Selecting among crystals that contain platinum by Fermi velocity

Goal: a Fermi velocity of 7.253 ×10⁵ m/s, within 0.200 ×10⁵ m/s, among 14 crystals that contain platinum. Candidates are run singly with PBEsol in VASP. The volume per atom of each candidate is known from earlier calculations and is listed below.

| candidate | structure | volume per atom (Å³) |
|---|---|---|
| NaInPtPb | F-43m | 20.334 |
| AlNiAgPt | F-43m | 13.981 |
| MnFePt2 | P4/mmm | 13.585 |
| PtMo | Pmma | 14.875 |
| CuPt2 | I4/mmm | 13.842 |
| AuPt | WC type | 15.986 |
| CoPdPtW | Pmmm | 13.720 |
| Li2PtSb | F-43m | 15.455 |
| Al2CuPt | P-3m1 | 15.912 |
| NiCu2Pt | I4/mmm | 12.099 |
| Cu3Pt | I4/mmm | 12.371 |
| PtMo | CsCl type | 15.483 |
| TiCuPtW | P4mm | 14.446 |
| FeNi2Pt | Cmmm | 12.000 |

Among crystals that contain platinum, a larger volume per atom has mostly gone with a higher Fermi velocity in earlier results. The search uses this to choose candidates.

The first candidate is PtMo (Pmma), with a Fermi velocity of 3.783 ×10⁵ m/s. The value is too low. AuPt, whose volume per atom is larger at 15.986 Å³, gives 7.205 ×10⁵ m/s. With this result inside the tolerance, this crystal is the answer. The search ends.